### Solution: tuning the density of SiGeO4 (P2_1) through the pressure

Here I determine the pressure at which SiGeO4 (P2_1) reaches a density of 3.66 g/cm³, within 0.03 g/cm³, by calculation with r2SCAN in VASP. The settings available to me are 0, 2, 4 and 8 GPa, and nothing in between.

The first run, at 2 GPa, gives 3.20 g/cm³. The result is too low. I know that pressure raises the density, so the next setting is 8 GPa. It gives 3.64 g/cm³. This satisfies the tolerance, so no further run is needed.